At what strain along [0001] under uniaxial stress does CdSe (wurtzite) have a uniaxial stress of 0.3 GPa, within 0.1 GPa? This is determined by calculation, using PBE in VASP. Runs are limited to -1, -0.5, +0.5 and +1 %, and no intermediate settings are available.

A first calculation at +1 % yields 0.6 GPa.

With the current result too high, the search moves to +0.5 %, because more stretching needs more tensile stress. The new value is 0.3 GPa. The value falls within tolerance, which concludes the search after two runs.